# Finding the biaxial strain in the (0001) plane that gives PtGeSb2Te5 (P3m1) a chosen mean nearest-neighbour distance

Suppose we want the mean nearest-neighbour distance of PtGeSb2Te5 (P3m1) to be 2.9224 Å, within 0.0020 Å. At which biaxial strain in the (0001) plane does this happen? We find out through calculations with rev-vdW-DF2, run in VASP. Only -1.5, -0.75, 0, +0.75 and +1.5 % are available as settings for the runs, and any answer must be chosen from among them.

At 0 %, the starting point of the search, the result is 2.9077 Å. Because the current value is too low, we need to push it the other way. Here a basic physical fact helps: stretching a crystal usually moves its atoms apart. Following it, we choose +1.5 % and obtain 2.9230 Å. The result lies within the tolerance, which means the search is finished. Reaching 2.9224 Å took two runs.